# Finding the strain along [0001] under uniaxial stress that gives Mg2Zn2CdO5 (R3m) its desired transverse strain

At which strain along [0001] under uniaxial stress does the transverse strain of Mg2Zn2CdO5 (R3m) reach −0.86 %, within 0.09 %? Calculations with PBEsol in SIESTA are used to answer this question. Calculations are available only at the following settings: -3, -1.5, +1.5 and +3 %.

A first calculation at −1.5 % yields 0.42 %. It is well established that a crystal that is stretched in one direction usually shrinks across it. As the current result was too high, the setting +1.5 % was the sensible next choice, and it returned −0.43 %. The two latest results, joined by a straight line, suggest about +3.0 %. At +3 %, the closest available value, the calculation gives −0.89 %. That is close enough to the target of −0.86 %, so the search stops after three runs.